Which of the crystals of space group P3m1 has the wanted maximum zone-centre phonon frequency without LO shift?

We looked for a crystal among 11 crystals of space group P3m1 whose maximum zone-centre phonon frequency without LO shift is 249 cm⁻¹, with a tolerance of 20 cm⁻¹. Each candidate was calculated in turn with PET-OMat-S in UPET. The table below lists the mean nearest-neighbour distance of each candidate, taken from earlier calculations.

```json
[
  {"candidate": "TaNbN", "mean nearest-neighbour distance (Å)": 2.18},
  {"candidate": "AlIn2P2N", "mean nearest-neighbour distance (Å)": 2.30},
  {"candidate": "Nb3WMo2C3", "mean nearest-neighbour distance (Å)": 2.16},
  {"candidate": "InB2AsP2", "mean nearest-neighbour distance (Å)": 2.11},
  {"candidate": "MgCd2HgS4", "mean nearest-neighbour distance (Å)": 2.54},
  {"candidate": "TiNbC", "mean nearest-neighbour distance (Å)": 2.15},
  {"candidate": "MgCdSe2", "mean nearest-neighbour distance (Å)": 2.62},
  {"candidate": "Zn5CuO6", "mean nearest-neighbour distance (Å)": 1.99},
  {"candidate": "GaInBP3", "mean nearest-neighbour distance (Å)": 2.21},
  {"candidate": "Co10NiAg", "mean nearest-neighbour distance (Å)": 2.46},
  {"candidate": "ZrTiVN3", "mean nearest-neighbour distance (Å)": 2.15}
]
```

To pick candidates, we used a trend from earlier results for crystals of space group P3m1. There, a larger mean nearest-neighbour distance mostly comes with a lower maximum zone-centre phonon frequency without LO shift. The first candidate is InB2AsP2, and its maximum zone-centre phonon frequency without LO shift comes out as 709 cm⁻¹. Since this is too high, the next candidate should have a larger mean nearest-neighbour distance. We chose MgCdSe2 (2.62 Å) and got 262 cm⁻¹. Since this is within the tolerance of the target, we can stop here.